Which of 10 crystals that contain niobium has a density of states near the Fermi level of 0.309 states/eV per atom, within 0.020 states/eV per atom? We calculated the density of states near the Fermi level with LDA in GPAW, one candidate at a time. The table below lists the mean nearest-neighbour distance of each candidate from earlier calculations.

```
candidate          mean nearest-neighbour distance (Å)
NbCo2Ag (Heusler)                                2.556
NbRu (Cmmm)                                      2.671
HfNb3CN3 (Pm-3m)                                 2.195
TiTaNb2 (Pmmm)                                   2.785
NbP (P6_3/mmc)                                   2.413
HfNbN2 (P4/mmm)                                  2.200
NbSbBr (P3m1)                                    2.706
NbBiSe4 (P-6m2)                                  2.723
TaNbVC3 (P3m1)                                   2.140
NbH2 (fluorite)                                  1.941
```

The choice of candidates followed a trend from earlier results for crystals that contain niobium. In these, the mean nearest-neighbour distance and the density of states near the Fermi level mostly rise together.

The first calculation, for NbP, gives 0.487 states/eV per atom. The result exceeds the target. HfNbN2, with its smaller mean nearest-neighbour distance of 2.200 Å, gives 0.418 states/eV per atom. To lower the result, we chose TaNbVC3, whose mean nearest-neighbour distance is smaller (2.140 Å). This gives 0.401 states/eV per atom. The value is too high. The next candidate, NbH2, has a smaller mean nearest-neighbour distance of 1.941 Å and gives 0.312 states/eV per atom. The result lies within the tolerance. This crystal is the one sought for a target of 0.309 states/eV per atom, found after four runs.